This search runs through 12 crystals that contain barium one by one. It stops at a bulk modulus of 61.0 GPa, within 4.0 GPa. All calculations use PET-OMat-S in UPET.

Known values of the mean nearest-neighbour distance, from earlier calculations, are as follows:

| candidate | structure | mean nearest-neighbour distance (Å) |
|---|---|---|
| Ba2ZnTeO6 | Fm-3m | 2.1794 |
| BaCaH4 | Pmn2_1 | 2.4065 |
| BaPd2Bi2 | P4/mmm | 2.9891 |
| Ba2PI | R-3m | 3.3510 |
| BaSrIn4Sb4 | P-3m1 | 3.0060 |
| Ba2ZrTiO6 | Amm2 | 2.1443 |
| Ba3Te2Se | P3m1 | 3.4577 |
| BaNi3O4 | Cmmm | 2.0155 |
| BaNbO3 | cubic perovskite | 2.2480 |
| BaPbS2 | P2_1/c | 2.8813 |
| BaCuGe3 | I4mm | 2.7387 |
| BaS | rock salt | 3.2289 |

Earlier results cover crystals that contain barium. In these, the bulk modulus is mostly lower where the mean nearest-neighbour distance is larger. The search uses this as a guide.

The opening candidate, Ba2ZnTeO6, yields 112.9 GPa. The result exceeds the target. So the search moves to a larger mean nearest-neighbour distance, picking BaCuGe3 (2.7387 Å). The result is 58.4 GPa. This is the crystal sought. The search ends after two runs.